Objective: the pressure at which MnGa (P4/mmm) has a mean nearest-neighbour distance of 2.59 Å, to within 0.01 Å. Method: PBE as implemented in Quantum ESPRESSO. Calculations are available only at the following settings: 0, 3, 6 and 9 GPa.

Starting at 0 GPa, the calculation returns 2.65 Å. The current value is too high. Since pressure usually brings the atoms closer together, the next run uses 6 GPa and gives 2.61 Å.

A linear fit to the two most recent results places the target near 9.0 GPa. At 9 GPa, the nearest setting available, the result is 2.59 Å. This lies within the tolerance, and the search ends.